Sought is a crystal among 10 crystals of space group P6/mmm whose volume per atom is 22.671 Å³ (within 0.400 Å³). Candidates are calculated one after the other with PET-OMat-S, using UPET 0.3.1.

The mean atomic mass is already known for each candidate and is listed below.

| candidate | mean atomic mass (u) |
|---|---|
| LuCo3P2 | 69 |
| YSi2 | 48 |
| YCo6Ge6 | 68 |
| YCo3B2 | 48 |
| LaYCo6Sn4 | 88 |
| EuAl9Co2 | 43 |
| HfCo6Ge6 | 74 |
| LaPd2 | 117 |
| YCd2 | 105 |
| LaTiGa4 | 78 |

Earlier results for crystals of space group P6/mmm show that those with a higher mean atomic mass mostly have a larger volume per atom. This was used to guide the choice of candidates. The search is started with HfCo6Ge6. Its volume per atom is found to be 13.189 Å³. With the result below the target, LaPd2 is calculated next, as its mean atomic mass of 117 u is higher. This yields 22.847 Å³. This crystal matches the target of 22.671 Å³ within the tolerance and is taken as the result of the search.